The biaxial strain in the (100) plane is sought at which the volume per atom of In3Sb2As (I-4m2) comes to 34.53 Å³, to within 0.05 Å³. Runs use MACE-MPA-0 with MACE. The entries for this crystal cover -0.75, 0, +0.75 and +1.5 % and no other settings.

A first calculation at 0 % yields 33.92 Å³. The value so far is too low. Since stretching a crystal usually gives it more volume, the next run uses +0.75 %, which gives 34.23 Å³. The last two results, joined by a straight line, point to about +1.48 %. At +1.5 %, the nearest setting, the result is 34.56 Å³. With this run the target of 34.53 Å³ is reached within the tolerance, after three runs in all.

The table below gives every run in the order it was made.

```json
[
  {"strain (%)": 0, "volume per atom (Å³)": 33.92},
  {"strain (%)": 0.75, "volume per atom (Å³)": 34.23},
  {"strain (%)": 1.5, "volume per atom (Å³)": 34.56}
]
```